At which pressure does the minimum direct gap of AlHO2 (Pmn2_1) come to 8.216 eV, within 0.040 eV? Calculations with HSE06@PBE in GPAW answer the question. The calculations start from structures already relaxed with PBE. Runs exist only at the following settings: 0, 2.5, 5 and 10 GPa.

The first run, at 0 GPa, gives 7.525 eV.

The search opens at the extreme setting, and the result falls short of the target. Settings on one side are all that is left, and the next run, at 5 GPa, yields 7.890 eV.

Drawing a straight line through the last two results, we expect the target at about 9.5 GPa. The run at 10 GPa, the nearest option, yields 8.230 eV.

This value falls within the tolerance of the target, so the search ends here after three runs.